The aim is to find the biaxial strain in the (0001) plane at which Mg4Zn3O7 (R3m) has a mean nearest-neighbour distance of 2.1328 Å, within 0.0008 Å. The mean nearest-neighbour distance is calculated with PBE in SIESTA 5.4.2. Calculations are available only at -0.5, 0, +0.5 and +1 %.

At +0.5 %, the first run yields 2.1439 Å.

So far the value is too high. The next setting, −0.5 %, is chosen on the side indicated by the fact that stretching a crystal usually moves its atoms apart, and it gives 2.1328 Å.

This meets the target: −0.5 %, with 2.1328 Å.